Setting share of P replaced by As for a target band gap in PH4F (P6_3mc)

Which share of P replaced by As gives PH4F (P6_3mc) a band gap of 5.87 eV? The tolerance is 0.01 eV. Runs with r2SCAN+D3(BJ)-ATM in the unnamed plane-wave code settle this. Relaxation of the structures was done separately, with PBE+D3(BJ). The permitted settings are 0, 25, 50, 75 and 100 %. Runs at other settings are not possible.

A first calculation at 100 % yields 5.60 eV.

The first setting tried was the outermost one available. The value it produced was too low. Only one direction is left open. The next run uses 50 % and returns 5.70 eV.

The last step fell short. Going on to 25 % gives 5.78 eV.

More of the same change is needed. At 0 % the value is 5.87 eV.

This is close enough to the target. No further runs are needed.